Using PET-OMAD-S in UPET 0.3.1, we search for the pressure that gives LaLuAl2O6 (P4/mmm) a volume per atom of 10.413 Å³, within 0.030 Å³. Only the settings 0, 3, 6 and 12 GPa were available for the calculations.

The first run, at 3 GPa, gives 10.238 Å³.
The value so far is too low. Since pressure lowers the volume per atom, the next setting should lie on the side that corrects this, so we try 0 GPa, which gives 10.404 Å³.
With this result inside the tolerance, we can stop the search.